**Lead-doped crystals: locating a crystal with a prescribed change in volume per atom**

We searched 9 lead-doped crystals for a crystal whose change in volume per atom equals 3.161 % to within 0.060 %, calculating one candidate at a time with PBE in VASP 6.6.1.

Previously calculated values of the distance to the site's neighbours for the candidates are summarised below.

| candidate | crystal structure | defect | mean distance to neighbours (Å) |
|---|---|---|---|
| Mo3Sb7 | Im-3m | Pb-doped, cell of 40 atoms | 3.0435 |
| Ta3Ga2 | P4/mbm | Pb-doped, cell of 30 atoms | 2.8092 |
| TiAs | P6_3/mmc | Pb-doped, cell of 32 atoms | 2.8281 |
| AlGaAsN | R3m | Pb-doped, cell of 28 atoms | 2.6479 |
| Ta2WMoN4 | P-6m2 | Pb-doped, cell of 32 atoms | 2.3919 |
| Ba3ZrRu2O9 | P6_3/mmc | Pb-doped, cell of 30 atoms | 2.9358 |
| Nb3Ga | Pm-3n | Pb-doped, cell of 32 atoms | 2.9983 |
| In2S3 | R-3c | Pb-doped, cell of 30 atoms | 2.8267 |
| InAlSb2 | R3m | Pb-doped, cell of 28 atoms | 2.9623 |

Earlier results for lead-doped crystals showed that those with a larger distance to the site's neighbours mostly had a smaller change in volume per atom. This guided the choice of candidates.

1. Starting with Pb-doped AlGaAsN, we obtained 1.245 %.
2. The next candidate, Pb-doped Ta2WMoN4, was chosen for its smaller distance to the site's neighbours of 2.3919 Å, because the previous value was too low. It gave 3.169 %.

At 3.169 %, the value for Pb-doped Ta2WMoN4 satisfied the target.